The uniaxial stress of GeSe2 (I-42d) depends on the strain along [001] under uniaxial stress, and r2SCAN runs in the unnamed code are used to find where it reaches −0.151 GPa, within 0.010 GPa. Calculations can be performed at -1, -0.5, +0.5 and +1 % only.

The initial run is made at +1 % and gives 0.140 GPa. The result is too high, and because more stretching needs more tensile stress, the search moves to +0.5 %. This run gives 0.070 GPa. A straight line through the last two runs reaches the target at about −1.08 %. The nearest available setting is −1 %, which gives −0.153 GPa. The result matches the target −0.151 GPa within the tolerance, so no further runs are needed.